Selection of a crystal with a required band gap from crystals with the zinc-blende structure

The aim is to identify, among 11 crystals with the zinc-blende structure, one whose band gap equals 1.75 eV within 0.10 eV. Each candidate is calculated separately in VASP using r2SCAN+rVV10. The calculations start from structures that had already been relaxed at the r2SCAN level.

The mean atomic mass of each candidate is already known and is listed below.

```
candidate,mean atomic mass (u)
HgSe,139.78
BN,12.41
TaC,96.48
ZnS,48.72
RhGe,87.77
SiGe,50.36
ZnSe,72.18
MgSe,51.64
GaBi,139.35
SiC,20.05
SnC,65.36
```

Earlier results for crystals with the zinc-blende structure show that those with a higher mean atomic mass mostly have a smaller band gap. This trend guides the choice of the next candidate.

For the first candidate, GaBi, the calculation yields 0.00 eV. This lies below the target. With its lower mean atomic mass of 96.48 u, TaC is calculated next and gives 0.00 eV. With the value too low, MgSe is chosen next for its lower mean atomic mass of 51.64 u. The calculation returns 3.25 eV. Linear estimation from the two latest results points to a mean atomic mass near 72.34 u. The remaining candidate closest to this is ZnSe (72.18 u), for which the result is 1.83 eV. This lies within the tolerance around the target of 1.75 eV, so this crystal is the one sought. The search required four runs.